The search covers 12 crystals of three elements. Target: a volume per atom of 35.2 Å³, within 0.8 Å³. Each candidate is calculated in turn, with PBE in the unnamed code.

Below, each candidate appears with its known mean atomic mass.

```
candidate,structure,mean atomic mass (u)
MgCd2Te3,P3m1,105.3
Cd2HgS3,I-4m2,86.9
Al2BAs2,P4/mmm,42.9
Hf2TiB2,P6/mmm,85.3
AlIn2As3,P6_3mc,80.2
Lu3Sc2O,P6/mmm,105.1
Na4TiO3,P4/mmm,23.5
AlGa3Sb4,P-43m,90.4
MgCd2Se3,P6_3mc,81.0
Be2SeO2,P-3m1,25.8
Si2Sb2Se,P6/mmm,75.7
YAlSe3,P4/mmm,70.6
```

Earlier results for crystals of three elements show a trend. Those with a higher mean atomic mass mostly have a larger volume per atom. This guides the choice.

1. First up: AlIn2As3, with a calculated volume per atom of 27.4 Å³.
2. The result falls short of the target. So the search moves to a higher mean atomic mass, picking MgCd2Te3 (105.3 u). The result is 35.6 Å³.

This is the crystal that was looked for. The search took two runs.